The question here is which of 15 crystals that contain oxygen has a mean nearest-neighbour distance of 1.7563 Å, within 0.0200 Å. The mean nearest-neighbour distance was calculated with PBE+D3 in CP2K, for one candidate at a time. The mean atomic mass of every candidate is known in advance and is listed below.

| candidate | structure | mean atomic mass (u) |
|---|---|---|
| ZnSn2O3 | P2_1/m | 58.5 |
| SrCuPbO3 | Imm2 | 67.7 |
| Si2N2O | Cmc2_1 | 20.0 |
| GeO2 | Fddd | 34.9 |
| KClO4 | F-43m | 23.1 |
| ZnCuSn2O4 | I4mm | 53.8 |
| Sn3PbO8 | Immm | 57.6 |
| Na4Te6CO | P-62m | 73.8 |
| RbInCu2O4 | Amm2 | 48.9 |
| Ba3CaMg2B3O9F3 | R3 | 35.0 |
| MgO | wurtzite | 20.2 |
| HgSiO3 | R32 | 55.3 |
| MgCO3 | R-3c | 16.9 |
| SrSnO3 | cubic perovskite | 50.9 |
| MgZn5O6 | Cm | 37.3 |

For crystals that contain oxygen, earlier results indicate that the mean nearest-neighbour distance is mostly larger where the mean atomic mass is higher. The choice of candidates follows this trend.

A first calculation for Si2N2O gives 1.6742 Å. This is below the target, so we turned to KClO4, whose mean atomic mass of 23.1 u is higher. Its result is 1.7676 Å. With this result, the crystal is identified after two runs.